Find one of 10 crystals of three elements whose effective electron mass is 0.210 mₑ, within 0.020 mₑ. You compute the candidates one after another using LDA in Quantum ESPRESSO 7.5. Before these calculations, another method, PBE+D3(BJ), relaxed the structures. For each candidate we already know the minimum direct gap from previous calculations, as the table shows.

| candidate | structure | minimum direct gap (eV) |
|---|---|---|
| MgSnO2 | P4mm | 1.88 |
| HfSnO4 | P-3m1 | 2.27 |
| ScAlO3 | R3m | 3.03 |
| B4PN3 | P-6m2 | 0.31 |
| Sn3Se4S2 | R3 | 0.73 |
| ZnB2I8 | P-3m1 | 0.40 |
| Sn3Se5S | P3m1 | 0.65 |
| HfCdCl6 | R3 | 3.52 |
| Al4Se3S | P3m1 | 1.97 |
| ZnHgI4 | P-4m2 | 1.30 |

Among crystals of three elements, those with a larger minimum direct gap mostly have a larger effective electron mass in earlier results, and this guides our choice.

First you compute HfSnO4 and get 0.429 mₑ.

That is too high, so the next candidate has a smaller minimum direct gap: ZnHgI4, with 1.30 eV. It gives 0.198 mₑ.

The value is close enough to 0.210 mₑ, so this crystal is the answer.